Searching crystals that contain aluminium for a crystal with the wanted density of states at the Fermi level

You want to know which of 11 crystals that contain aluminium comes to a density of states at the Fermi level of 0.33 states/eV per atom, give or take 0.01 states/eV per atom. I work through them one at a time with PBE+D3(BJ) in CP2K.

The table below lists the volume per atom of each candidate from earlier calculations.

| candidate | structure | volume per atom (Å³) |
|---|---|---|
| ZnAlCuAs2 | Pmmm | 19.1 |
| ZnAlCuSb2 | Pmmm | 21.1 |
| Al3Sn | I4/mmm | 18.9 |
| AlP | NiAs type | 15.6 |
| ZnAlCuBi2 | Pmmm | 23.0 |
| Al3Sb | I4/mmm | 19.1 |
| Al3In | I4/mmm | 18.5 |
| AlP | rock salt | 15.7 |
| AlIn2Te2S2 | P3m1 | 27.5 |
| Al3Cu | I4/mmm | 14.5 |
| ZnAlCuP2 | Pmmm | 17.4 |

Among crystals that contain aluminium, a larger volume per atom mostly goes with a higher density of states at the Fermi level, according to earlier results. That guides which candidate I try. Al3In goes first, at 0.44 states/eV per atom. The value is too high. Next is Al3Cu, with a smaller volume per atom of 14.5 Å³, and it gives 0.33 states/eV per atom. This lies within the tolerance, so the search ends with this crystal after two runs.